The task is to find the share of Ge replaced by Si at which Ni2PdPtGe4 (Pm) has a Young's modulus of 151 GPa, within 3 GPa, using MACE-MPA-0 in MACE. Calculations are available only at 0, 25, 50 and 75 %.

A first run at 75 % yields 176 GPa.

At the first setting, which lies at one end of those available, the value is too high. It follows that the next candidate is 25 %. This run gives 140 GPa.

Through the last two results, a straight line meets the target at about 40 %, so the next run is at 50 %. It gives 151 GPa.

This meets the target of 151 GPa within the tolerance after three runs.